### Electron affinity of films with (010) faces: screening for a target value

Which of 9 films with (010) faces has an electron affinity of 1.7 eV, within 0.1 eV? The electron affinity is calculated with LDA in CP2K, one candidate at a time. Prior to these calculations, all structures had been relaxed with PBE.

Values of band gap for the candidates are known from earlier calculations and are given in the following table.

| candidate | crystal structure | film | band gap (eV) |
|---|---|---|---|
| Ag2O3(010) | Fdd2 | 9.7 Å | 0.158 |
| GeSnN2(010) | Ima2 | 11.7 Å | 0.708 |
| LaInCu2O4(010) | C2/m | 3.6 Å | 1.601 |
| AlIn2Cu3O6(010) | C2/m | 9.6 Å | 0.230 |
| Ge5Te4S(010) | Cm | 8.3 Å | 0.846 |
| Al2Ga4Sb4AsP(010) | – | 9 Å, P at the surface | 0.595 |
| ZnCd3Se2S2(010) | Cm | 8.4 Å | 1.458 |
| SiO2(010) | Pna2_1 | 17.8 Å | 4.320 |
| LaYO3(010) | P2_1/m | 7.6 Å | 2.924 |

For films with (010) faces, a larger band gap has mostly been found together with a smaller electron affinity in earlier results. The next candidate was selected on this basis.

AlIn2Cu3O6(010) is calculated first: 4.4 eV. Above target, hence a candidate with a larger band gap: LaYO3(010) (band gap 2.924 eV) gives 1.7 eV. This result meets the target of 1.7 eV, so the crystal sought has been found, after two runs.